AlGa2Sb2As (Cm): solving for the share of Ga replaced by In that yields a given lattice parameter a

This search looks for the share of Ga replaced by In that brings the lattice parameter a of AlGa2Sb2As (Cm) to 16.479 Å within 0.030 Å, using MACE 0.3.16 with MACE-MPA-0. The set of settings that can be run is fixed to 0, 25, 50, 75 and 100 %.

We start at 75 % and get 16.415 Å. That is too low, and one run does not tell us which way to go, so we try 25 % next. It gives 16.043 Å. Wrong direction. On the other side, at 100 %, the run gives 16.566 Å. Between 75 % and 100 %, two adjacent settings, the result crosses 16.479 Å, but neither lands within the tolerance. The nearest result is 16.415 Å, from 75 %. Interpolating linearly between them gives an estimate of about 86 %.